At what biaxial strain in the (100) plane does the mean nearest-neighbour distance of Zr2Nb3C2N3 (I4mm) come to 2.250 Å (within 0.004 Å)? To find out, we ran PBE calculations in VASP. The available settings are -3, -1.5, 0, +1.5 and +3 %, and no others can be run.

We start at 0 % and get 2.224 Å. Running +1.5 % next gives 2.238 Å. The choice of side comes from the fact that stretching a crystal usually moves its atoms apart, and the value before it was too low.

A linear estimate based on the last two runs lands at about +2.8 %. The run at the nearest setting, +3 %, gives 2.249 Å. The target of 2.250 Å is met within the tolerance, and the search ends here.

The table below collects every run from this page, in the order they were made.

```
strain (%)	mean nearest-neighbour distance (Å)
0	2.224
1.5	2.238
3	2.249
```